Which biaxial strain in the (001) plane gives GeSnN2 (Ima2) the minimum direct gap we want?

At which biaxial strain in the (001) plane does the minimum direct gap of GeSnN2 (Ima2) reach 1.63 eV, within 0.01 eV? I answer this with r2SCAN calculations in GPAW. Keep in mind that the calculations cover just -2.25, -1.5, -0.75 and 0 %. Values in between were not computed.

I start at −2.25 % and get 1.61 eV.

Because the first setting was already the last one available in its direction, a value that is too low leaves me with one side to search. I pick −1.5 % and obtain 1.66 eV.

The target of 1.63 eV falls between the results of the neighbouring settings −2.25 % and −1.5 %, and neither lies within the tolerance. So I end without a match and note −2.25 % as the closest, with 1.61 eV. Drawing a straight line between the two results, I estimate about −1.95 %.